We search 17 crystals that contain sulfur for one with a mean nearest-neighbour distance of 2.2636 Å, give or take 0.0300 Å, running PBEsol in the unnamed plane-wave code for one candidate at a time.

Known beforehand for all candidates, the mean atomic mass is:

| candidate | structure | mean atomic mass (u) |
|---|---|---|
| MgCdS2 | P-3m1 | 50.2 |
| ZnCd5Se3S3 | P3m1 | 80.0 |
| MgCd2Se2S | Cmc2_1 | 73.2 |
| ZnGa2S4 | I-42m | 47.6 |
| Pb4TeSe2S | P4mm | 143.3 |
| GaInAu2S4 | I-4 | 88.3 |
| Hf2TiS6 | Immm | 66.4 |
| NaLiS2 | P6_3/mmc | 23.5 |
| TiS2 | Pca2_1 | 37.3 |
| ZnS | NiAs type | 48.7 |
| Pb6Te3SeS2 | P31m | 147.4 |
| Cu2SeS | P-6m2 | 59.5 |
| Be3CuS4 | P-43m | 27.4 |
| FeS | NiAs type | 44.0 |
| Co2CuS4 | spinel | 44.2 |
| Zn3BeSeS3 | R3m | 47.5 |
| Zn4Se3S | R3m | 66.3 |

Within crystals that contain sulfur, earlier results show that a higher mean atomic mass mostly means a larger mean nearest-neighbour distance. The search relies on this rule for these crystals only.

1. Starting candidate ZnCd5Se3S3. Result: 2.5126 Å.
2. The result lies above the target. Next is FeS, whose mean atomic mass is lower (44.0 u), and it yields 2.2718 Å.

That matches 2.2636 Å, and the search ends with this crystal after two runs.